**Adjusting the biaxial strain in the (001) plane to set the volume per atom of Al (fcc)**

Using PBE in CP2K 2026.2, we look for the biaxial strain in the (001) plane that gives Al (fcc) a volume per atom of 16.70 Å³, within 0.04 Å³. Only a discrete set of settings can be examined here, namely -1, 0, +1 and +2 %.

A first calculation at −1 % yields 16.15 Å³. The value so far is too low. Since stretching a crystal usually gives it more volume, the next setting lies on the side that corrects this, and it is 0 %. It gives 16.40 Å³. By a linear estimate from the two latest runs the target lies at about +1.2 %, so the next run is made at +1 %, the nearest setting available. It gives 16.67 Å³. With 16.67 Å³ at +1 % the target is met, and the search ends after three runs.

Taken together, the runs just described form the sequence shown in the table below.

```
strain (%)  volume per atom (Å³)
−1                         16.15
0                          16.40
1                          16.67
```